Which of 10 crystals that contain yttrium has a Debye temperature of 239.4 K, within 10.0 K, was determined by calculating the Debye temperature of the candidates one by one with SevenNet-l3i5 in SevenNet. The following table gives the known mean atomic mass for each candidate.

```
candidate  structure  mean atomic mass (u)
Y2ScInN4        R-3m                  49.2
LuY2ScO6          R3                  49.4
YInP2         P4/mmm                  66.4
Y6Al2O         Fm-3m                  67.0
Y2ZnPt        P4/mmm                 109.6
YTiTa2O8          C2                  52.2
Y2Sc3InN6       P3m1                  42.6
LaLuYScO6         R3                  54.4
Y6AlN7          C2/m                  47.0
LaYAl2O6      P2_1/c                  37.8
```

The choice of the next candidate was based on earlier results for crystals that contain yttrium, according to which a higher mean atomic mass is mostly accompanied by a lower Debye temperature.

The calculation for LuY2ScO6, chosen as the first candidate, yielded 466.6 K.

The result lay above the target. Accordingly, a candidate with a higher mean atomic mass was selected, namely Y6Al2O (67.0 u), which gave 238.7 K.

A value of 238.7 K was found for Y6Al2O, which meets the target. The search thus required two runs.